## Candidates for a given elastic constant C13 among crystals of space group I4/mmm

Among 10 crystals of space group I4/mmm, a crystal with an elastic constant C13 of 36.06 GPa, within 2.00 GPa, is sought. Candidates are calculated one after the other with WC in SIESTA.

The mean nearest-neighbour distance of each candidate, as known from earlier calculations, is listed in the following table.

\begin{tabular}{lr}
\hline
candidate & mean nearest-neighbour distance (Å) \\
\hline
TiPb2O4 & 2.128 \\
Y2AuO4 & 2.178 \\
WSi2 & 2.605 \\
Sn & 3.302 \\
Na & 3.616 \\
Mg3Pb2As2O2 & 2.480 \\
Y2GaN3 & 2.209 \\
Mg & 3.086 \\
In & 3.301 \\
BaAg2Se2 & 2.895 \\
\hline
\end{tabular}

For crystals of space group I4/mmm, it is known from earlier results that a larger mean nearest-neighbour distance mostly goes with a lower elastic constant C13. Candidates are chosen with this in mind.

A first calculation was made for BaAg2Se2, giving 41.82 GPa.

That is too high, so the next candidate should have a larger mean nearest-neighbour distance: Mg, with a mean nearest-neighbour distance of 3.086 Å. It gives 34.77 GPa.

This is the crystal that was looked for, and no further candidates are examined. In total, two runs were required.